## A search of crystals that contain copper for a prescribed maximum instantaneous d-shell moment

The target is a maximum instantaneous d-shell moment of 1.284 μB, with a tolerance of 0.050 μB, and the candidates are 16 crystals that contain copper. Their maximum instantaneous d-shell moment is calculated individually with PBEsol+DMFT in w2dynamics. Structural relaxation preceded the calculations and was carried out with r2SCAN. The calculations assume a paramagnet at 600 K.

Earlier calculations provide the maximum lasting d-shell moment for all candidates. These values are collected below.

| candidate | max. lasting moment of a d shell (μB) |
|---|---|
| InNiCu2 (P4/mmm) | 0.1 |
| CuRh2 (I4/mmm) | 0.2 |
| NiCu3Se2S2 (Cmm2) | 0.2 |
| AlCuO2 (R-3m) | 0.0 |
| Al2Ni5Cu (I4/mmm) | 0.1 |
| ZnCuSn2O6 (R3) | 0.9 |
| Zn2Ni5Cu (I4/mmm) | 0.3 |
| CuAuPdSn2 (P3m1) | 0.0 |
| TiTaCu (P4/nmm) | 0.1 |
| Al2CuRu (Cmme) | 0.1 |
| Ni3Cu3Sn2 (Pm) | 0.1 |
| Al4Ni3Cu (Cmmm) | 0.0 |
| ZnCuO2 (P4/nmm) | 0.9 |
| TiCu4Pt (F-43m) | 0.1 |
| SrCuPbO3 (C2/c) | 0.1 |
| Sr2CuSO2 (Immm) | 0.0 |

Earlier results for crystals that contain copper show that those with a larger maximum lasting d-shell moment mostly have a larger maximum instantaneous d-shell moment. This guides the choice of the next candidate.

Ni3Cu3Sn2 is calculated first and gives 0.956 μB. The result falls short of the target. The next candidate is therefore CuRh2, whose maximum lasting d-shell moment is larger at 0.2 μB. Its result is 1.286 μB. The crystal thus meets the target of 1.284 μB, and no further candidate is examined.